Which of 13 point defects in crystals that contain sulfur has a change in volume per atom of 4.751 %, within 0.200 %? We calculate the change in volume per atom for one candidate at a time, with PBE+D3(BJ) in the unnamed code.

The distance to the site's neighbours of every candidate is already known from earlier calculations. Here they are.

\begin{tabular}{lrrr}
\hline
candidate & crystal structure & defect & mean distance to neighbours (Å) \\
\hline
Nb2W2Se3S5 & P3m1 & As-doped, cell of 36 atoms & 2.58 \\
W2SeS3 & P-3m1 & 4.17\% As & 2.54 \\
TaMoSeS3 & P3m1 & P-doped, cell of 24 atoms & 2.46 \\
Al4TeSeS2 & P3m1 & Ge-doped, cell of 32 atoms & 2.60 \\
ZrTiS4 & P-3m1 & Bi-doped, cell of 24 atoms & 2.67 \\
Mo4Te3Se2S3 & Cm & I-doped, cell of 24 atoms & 2.77 \\
NbSeS & Pm & 12.5\% Bi & 2.81 \\
W2Se3S & P3m1 & Mo-doped, cell of 24 atoms & 2.48 \\
Pt2TeSeS2 & Pm & Sb-doped, cell of 48 atoms & 2.65 \\
WS2 & P6\_3/mmc & 25\% Br, +2.4\% biaxial strain in the (0001) plane & 2.70 \\
TaMo3S8 & P-6m2 & 3.12\% N & 2.01 \\
Pt2TeSe2S & Pm & As-doped, cell of 24 atoms & 2.54 \\
Ge5Se3S7 & P3m1 & Te-doped, cell of 60 atoms & 2.78 \\
\hline
\end{tabular}

Among point defects in crystals that contain sulfur, a larger distance to the site's neighbours mostly goes with a larger change in volume per atom, according to earlier results. The search uses this to pick the next candidate.

For TaMo3S8 with 3.12% N, the first candidate, the change in volume per atom is −0.384 %. That is too low. So the next crystal should have a larger distance to the site's neighbours. We pick W2SeS3 with 4.17% As, with 2.54 Å. It gives −0.049 %. The result is below the target. We turn to a crystal with a larger distance to the site's neighbours: NbSeS with 12.5% Bi, at 2.81 Å. Its result is 4.584 %. That matches the target of 4.751 %. The search ends here, after three runs.